The aim is to find the share of As replaced by P at which Ca3AsN (Pnma) has a lattice parameter c of 6.67 Å, to within 0.01 Å. Calculations were performed with PBE using CP2K. Results exist for the settings 0, 25, 50, 75 and 100 % only. Intermediate settings were not computed.

Starting at 50 %, the value obtained is 6.69 Å. As the result exceeds the target and its dependence is not yet known, a further run is made at 100 %. It gives 6.64 Å. From the last two points, a linear estimate puts the target at roughly 70 %. The nearest setting is 75 %, where the result is 6.67 Å. As the result falls within the tolerance, the search is complete.

The table below summarises the runs described above, listed in the sequence in which they were made.

| share replaced (%) | c (Å) |
|---|---|
| 50 | 6.69 |
| 100 | 6.64 |
| 75 | 6.67 |